Aim: find the pressure at which the extinction coefficient at 193 nm of LuYN2 (P-3m1) reaches 1.096, within 0.004. Calculations with PBEsol in GPAW answer this. The choice of setting is limited to 0, 4, 8, 12 and 16 GPa.

Run 1 is at 0 GPa. It gives 1.193.
The first run used a setting at one end of the range. Its value was too high. Only settings on one side remain. The next run uses 4 GPa. It gives 1.150.
A linear estimate from the last two runs gives about 9.0 GPa. The run is made at 8 GPa, the nearest setting. Result: 1.119.
Drawing a straight line through the last two results points to about 11.0 GPa. The next run is at 12 GPa, the nearest possible. It gives 1.104.
From the last two runs, a straight line puts the target at about 14.1 GPa. At 16 GPa, the closest setting, the run gives 1.082.
No setting meets the tolerance. The neighbouring settings 12 GPa and 16 GPa give results on either side of 1.096. Neither is close enough. The closest is 12 GPa, with 1.104. A straight line between the two results reaches 1.096 at about 13.5 GPa.